## Finding a wanted effective hole mass among crystals that contain antimony

Using LDA in CP2K, the effective hole mass is calculated for candidates from a set of 11 crystals that contain antimony, one after another, until one reaches 0.10 mₑ within 0.02 mₑ. Values of the minimum direct gap for the candidates are known from earlier calculations and are collected below.

| candidate | minimum direct gap (eV) |
|---|---|
| Al5Sb4As (R3m) | 0.538 |
| Al4SbAs3 (Cm) | 1.198 |
| Al3GaSb4 (P-43m) | 0.686 |
| Al3GaSb2As2 (Cmm2) | 0.561 |
| ScBiSb2Te6 (R3m) | 0.412 |
| Al4Sb3As (P-43m) | 1.087 |
| GaBSbAs (R3m) | 0.889 |
| Sb2O3 (Fd-3m) | 3.177 |
| ScSbTe3 (P3m1) | 0.862 |
| AlGa2SbAs2 (Imm2) | 0.483 |
| Al2InSb2As (Cm) | 0.650 |

In earlier results for crystals that contain antimony, those with a larger minimum direct gap mostly had a larger effective hole mass. The search relies on this trend when choosing candidates.

The first calculation is made for Al3GaSb2As2 and yields 0.18 mₑ.

This is too high, so the next candidate should have a smaller minimum direct gap: AlGa2SbAs2, with 0.483 eV. It gives 0.10 mₑ.

That result is within the tolerance, so this is the crystal that was sought.